Calculations with r2SCAN, done in VASP, are used to find the biaxial strain in the (010) plane at which the in-plane stress of NbW2Mo3 (C2/m) comes to 6.04 GPa, within a tolerance of 0.70 GPa. For reference, the available settings are -1.6, -0.8, +0.8 and +1.6 %, and no others.

The first run, at +0.8 %, gives 3.29 GPa. The value so far is too low. Since more stretching needs more tensile stress, the next run moves to +1.6 %, which gives 6.38 GPa. With this, the target of 6.04 GPa is reached within the tolerance, and no further runs are needed. For reference, interpolating the results gives about +1.512 % as the setting for exactly 6.04 GPa.